The aim of this part of the work was to locate the strain along [111] under uniaxial stress for which the mean nearest-neighbour distance of BN (zinc blende) equals 1.5214 Å within a tolerance of 0.0020 Å. The calculations were carried out with PBEsol in VASP 6.6.1. Since runs are possible only at -3, -1.5, 0, +1.5 and +3 %, the answer is restricted to these values.

The first calculation, at -1.5 %, gives 1.5415 Å.

It is known that stretching a crystal usually moves its atoms apart. As the current result was too high, this pointed to -3 % as the next setting, and the run there gave 1.5223 Å.

The result is thus within the tolerance, and the search concluded after two runs in total.